Using VASP at the LDA level, we search for the biaxial strain in the (001) plane at which the volume per atom of TiPdSi2 (P4/mmm) equals 13.46 Å³ within 0.02 Å³. Calculations could be carried out only at -1, 0, +1 and +2 %.

An initial calculation at 0 % yields 13.58 Å³.

The current value is too high. As stretching a crystal usually gives it more volume, the appropriate next setting is -1 %, for which the calculation returned 13.46 Å³.

With this result inside the tolerance, the search is complete after two runs in total.